### Finding a target minimum direct gap among sheets that contain titanium

Using PBE in GPAW, I compute the minimum direct gap of one candidate after another among 10 sheets that contain titanium until one is at 2.9 eV to within 0.1 eV.

Here is the mean nearest-neighbour distance of each candidate, as known from earlier work:

```
candidate,mean nearest-neighbour distance (Å)
TiPtSeS3,2.3908
HfTiSiGeTe8,2.7100
ZrTiSnS6,2.4874
TiSn3SeS7,2.5110
Hf2TiSeS5,2.5040
TiSnF8,1.8884
ZrHfTiS6,2.4814
ZrTiPtS6,2.4473
TiO2,1.9812
ZrHf2TiS8,2.5095
```

Earlier results for sheets that contain titanium show that those with a larger mean nearest-neighbour distance mostly have a smaller minimum direct gap. I use this to choose the next candidate.

First run: Hf2TiSeS5, with a minimum direct gap of 0.4 eV. That falls short, so I went to a smaller mean nearest-neighbour distance with TiO2 (1.9812 Å): 2.9 eV. Close enough to 2.9 eV. This is the one.